## Setting biaxial strain in the (0001) plane so that Tl3Br2Cl (P-6m2) has the wanted in-plane stress

At which biaxial strain in the (0001) plane does the in-plane stress of Tl3Br2Cl (P-6m2) reach 0.53 GPa, within 0.05 GPa? We answer this with PBE calculations in VASP. Only the settings -2.4, -1.2, +1.2 and +2.4 % are available, so the search is limited to these values.

Run one is at −1.2 %. It gives −0.26 GPa.

The value so far is too low. Since more stretching needs more tensile stress, we move to +2.4 %, which gives 0.50 GPa.

The value lies within the tolerance of the target, so no further runs are needed.